**Searching crystals that contain sulfur for a target volume per atom**

We are looking among 11 crystals that contain sulfur for one with a volume per atom of 22.854 Å³, give or take 0.300 Å³. Candidates are calculated one by one with PET-MAD-S 1.6 in UPET 0.3.1. Each candidate's mean atomic mass is known beforehand and is listed here.

| candidate | mean atomic mass (u) |
|---|---|
| CuS (zinc blende) | 48 |
| Ga2CdS4 (I-4) | 54 |
| CdHgSeS (P3m1) | 106 |
| Zr3HfS8 (P-4m2) | 59 |
| K2Hg3Ge2S8 (C2) | 72 |
| Cs2RbKS6 (Cm) | 58 |
| ZnHg4S5 (R3m) | 103 |
| Au2SiPbS4 (I222) | 95 |
| Mg3Zn6Cd3Se11S (P31m) | 71 |
| Ag2GePbS4 (I-4) | 78 |
| Ta3VS10 (P-4) | 65 |

Among crystals that contain sulfur, those with a higher mean atomic mass mostly have a larger volume per atom as well, judging by earlier results. That shapes which candidate we try. Starting with Zr3HfS8, we get a volume per atom of 21.002 Å³. We fell short, so the next pick has a higher mean atomic mass. That is K2Hg3Ge2S8, with 72 u, giving 26.501 Å³. A linear estimate from the last two points lands at about 63 u for mean atomic mass. The closest remaining candidate is Ta3VS10 (65 u), which gives 22.989 Å³. This is the crystal we were looking for, so the search stops after three runs.